# On the choice of share of Sb replaced by Bi for a given lattice parameter a of VFeSb (half-Heusler)

The aim is to find the share of Sb replaced by Bi at which the lattice parameter a of VFeSb (half-Heusler) reaches 5.819 Å, within 0.007 Å. This is determined by a series of SevenNet-0 calculations in SevenNet 0.13.0. Within this study, a crystal can be evaluated at 0, 25, 50, 75 and 100 % only.

At 25 %, the initial calculation yields 5.857 Å. The result lies above the target. To establish which way to proceed, the calculation is repeated at 0 %, with the result 5.822 Å. This value satisfies the tolerance, and the search therefore ends.